# Search over strain along [0001] under uniaxial stress for a specified volume per atom of NaLiNb2O6 (R3)

We require the strain along [0001] under uniaxial stress that brings the volume per atom of NaLiNb2O6 (R3) to 12.01 Å³ (tolerance 0.02 Å³). Runs were made with SevenNet 0.13.0 at the SevenNet-0 level. Only the settings -3, -1.5, 0, +1.5 and +3 % are available for calculation.

The first run, at -1.5 %, gives 11.91 Å³. Because stretching a crystal usually gives it more volume, a value that is too low points towards 0 %. That setting is run next and yields 12.00 Å³. This meets the target of 12.01 Å³ within tolerance. The search is complete after two runs.